The task is to find the strain along [0001] under uniaxial stress that brings the band gap of SrSb2O6 (P-31m) to 2.923 eV. A deviation of up to 0.005 eV is accepted. We use PBEsol in Quantum ESPRESSO. The calculations can be done at -3, -2, -1 and 0 % only.

The search begins at -2 %, with a result of 2.891 eV. The value is too low. A single run gives no direction, so we try -3 %. The result is 2.857 eV. By a linear estimate from the last two runs, the target lies near -1.1 %. The closest setting is -1 %. Its result is 2.922 eV. This meets the target of 2.923 eV within the tolerance. The search ends after three runs.